# Locating a chosen isotopically pure lattice thermal conductivity at 300 K among crystals that contain cadmium

The goal is a crystal with an isotopically pure lattice thermal conductivity at 300 K of 3.1 W/(m K), within 0.3 W/(m K). The candidates are 14 crystals that contain cadmium. We compute them one after another with PET-MAD-S 1.6 in UPET 0.3.1.

Known values of the transverse speed of sound, from earlier calculations, are listed for each candidate in the table.

```
candidate    structure  transverse speed of sound (km/s)
Zn5Cd2S7           R3m                              2.45
CaCd2P2          P-3m1                              2.68
CdHgSeS           Pmm2                              1.47
Cd3SeS2          I-4m2                              1.71
In2CdO4         spinel                              2.50
Cd4Te2SeS         P3m1                              1.64
Zn5Cd2Te7          R3m                              1.89
MgCdSe2          P-4m2                              1.96
Zn3CdTe2Se2       P3m1                              1.96
Cd2HgSeS2        I-4m2                              1.53
BaCd2As2         P-3m1                              2.12
Zn3Cd3Se2S4       P3m1                              2.10
Zn3Cd2SeS4       I-4m2                              2.22
CdHgS2            P3m1                              1.50
```

In earlier results for crystals that contain cadmium, a higher transverse speed of sound usually accompanies a higher isotopically pure lattice thermal conductivity at 300 K. Candidates are chosen with this in mind.

1. We start with Zn3CdTe2Se2, which gives 5.2 W/(m K).
2. The result is too high. We therefore pick a crystal with a lower transverse speed of sound: Cd3SeS2, at 1.71 km/s. It gives 7.7 W/(m K).
3. The result for Cd3SeS2 moved away from the target, against the rule of thumb. The transverse speed of sound is therefore not the only factor. The search continues. Since the value is above the target, we try CdHgSeS, with a lower transverse speed of sound of 1.47 km/s. This gives 0.8 W/(m K).
4. The last two results define a straight line. It meets the target at a transverse speed of sound of roughly 1.55 km/s. We take Cd2HgSeS2 (1.53 km/s), the nearest candidate left, and obtain 1.2 W/(m K).
5. This falls short of the target. The next candidate has a higher transverse speed of sound. We choose Cd4Te2SeS, with 1.64 km/s, which yields 3.1 W/(m K).

It matches 3.1 W/(m K) within the tolerance. The search ends after five runs.